We search 8 films that contain tungsten for one with a surface energy of 2.2 J/m² to within 0.1 J/m², running PBEsol calculations in the unnamed plane-wave code one candidate at a time.

Here is the mean nearest-neighbour distance of each candidate, as found in earlier calculations.

| candidate | crystal structure | film | mean nearest-neighbour distance (Å) |
|---|---|---|---|
| Ta2WCN2(010) | Amm2 | 13.2 Å | 2.16 |
| Ta4W(100) | I4/m | 10.9 Å | 2.72 |
| VW3Si6Ge2(100) | C2/m | 3.9 Å | 2.47 |
| W2Mo(10-10) | CdI2 type | 15.4 Å | 2.64 |
| Ta3WMo2(010) | Amm2 | 9.6 Å | 2.61 |
| NbWSi2C4(11-20) | P3m1 | 4.7 Å | 1.89 |
| WMoC(11-20) | P3m1 | 4.5 Å | 2.05 |
| WPbO4(001) | I4_1/a | 6.0 Å | 1.90 |

We let earlier results for films that contain tungsten guide the choice. In those, the ones with a larger mean nearest-neighbour distance mostly have a higher surface energy.

1. First up is W2Mo(10-10). Its surface energy is 3.7 J/m².
2. We need to come down, so we try a smaller mean nearest-neighbour distance: Ta2WCN2(010) at 2.16 Å, which gives 3.6 J/m².
3. With the result above the target, the next choice is NbWSi2C4(11-20), which has a smaller mean nearest-neighbour distance of 1.89 Å. Its result is 2.2 J/m².

That meets the target of 2.2 J/m², and this crystal is the one we were after.